Picking one of the crystals that contain magnesium by its band gap

The task was to find a crystal with a band gap of 1.7 eV, within 0.1 eV, among 10 crystals that contain magnesium. Calculations used PW91 in FLEUR, one crystal after another. The geometries came from an earlier relaxation with PBEsol. For each candidate, the mean atomic mass was known in advance. The table gives it.

```
candidate           mean atomic mass (u)
MgZnCd2S4 (P3m1)                    55.3
Mg2ZnCdSe4 (Pm)                     67.8
Mg2CuO3 (Immm)                      26.7
LuMgGa3In3 (P-4m2)                  94.1
Mg3ZnSeS3 (Pmm2)                    39.2
MgZnO2 (R-3m)                       30.4
MgZnTe2 (R3m)                       86.2
Mg6SnSb (Amm2)                      48.3
Mg2TaAlO6 (Fm-3m)                   35.3
MgSiO3 (Pnma)                       20.1
```

Among crystals that contain magnesium, a higher mean atomic mass had mostly gone with a smaller band gap in earlier results. We used this to choose.

MgZnTe2 was calculated first. The band gap was 1.4 eV. This was too low. We picked Mg2ZnCdSe4, with a lower mean atomic mass of 67.8 u. The result was 1.4 eV. Below the target. A crystal with a lower mean atomic mass was needed. We took MgZnCd2S4 (55.3 u), which gave 1.6 eV. This crystal met the target of 1.7 eV. The search ended.